# Choosing the pressure that gives AlPt3 (P4/mbm) a target shortest interatomic distance

The aim is to find the pressure at which the shortest interatomic distance of AlPt3 (P4/mbm) reaches 2.521 Å within 0.002 Å. Each run uses PBEsol in the unnamed plane-wave code. Only the settings -2, 0, 0.3, 0.7, 1.5, 3, 5 and 10 GPa are available for calculation.

At −2 GPa, the first run yields 2.551 Å. The last result was too high. The relevant physical fact is that pressure usually brings the atoms closer together. Accordingly, 0.3 GPa was chosen next. This run gave 2.545 Å.

A straight line through the last two runs reaches the target at about 9.50 GPa. The nearest available setting is 10 GPa, which gives 2.520 Å. This is within the tolerance. The search is complete.